# The effective electron mass of crystals that contain molybdenum and the closest match to a target

The task is to find, among 13 crystals that contain molybdenum, one with an effective electron mass of 2.7 mₑ within 0.1 mₑ. Candidates are calculated one by one with r2SCAN in GPAW 26.7.0. From earlier calculations, the candidates have the following values of band gap:

| candidate | band gap (eV) |
|---|---|
| SrMoS4 (I4_1/a) | 0.99 |
| BaMoS4 (I4_1/a) | 1.27 |
| Sr2NiMoO6 (I4/m) | 1.61 |
| Nb2MoO8 (Cmm2) | 1.60 |
| V4WMoO16 (C2) | 1.19 |
| CdMoSiO6 (P312) | 2.13 |
| CaMoO4 (I4_1/a) | 3.71 |
| CrMoO6 (Amm2) | 1.81 |
| WMoO6 (C2/m) | 0.63 |
| Zn6WMoN8 (Pm) | 2.48 |
| CaMoPb2O6 (Fm-3m) | 2.08 |
| SrMoSe4 (I4_1/a) | 0.51 |
| WMoO6 (Cmmm) | 0.52 |

Among crystals that contain molybdenum, a larger band gap has mostly gone with a larger effective electron mass in earlier results, and the search uses this as a guide. For the first candidate, SrMoS4, the effective electron mass comes out as 0.9 mₑ. To raise the result, a crystal with a larger band gap is taken: Zn6WMoN8 (2.48 eV). Its result is 1.5 mₑ. Too low, so the search moves to a larger band gap. The choice is CaMoO4, with 3.71 eV, which gives 2.7 mₑ. This is the crystal that was looked for, and the search stops here.